**Required biaxial strain in the (001) plane for a given density of CaF2 (rutile)**

Goal: find the biaxial strain in the (001) plane that brings the density of CaF2 (rutile) to 2.641 g/cm³ within 0.006 g/cm³, using PBE calculations in Quantum ESPRESSO 7.5. My runs are limited to 0, +1.2, +2.4 and +3.6 %.

Starting point: +1.2 %, with a result of 2.598 g/cm³. The value so far is too low. Since stretching a crystal usually lowers its density, I moved to 0 %, which gave 2.639 g/cm³. The result is within tolerance of the target, so no further runs are needed. Total: two runs.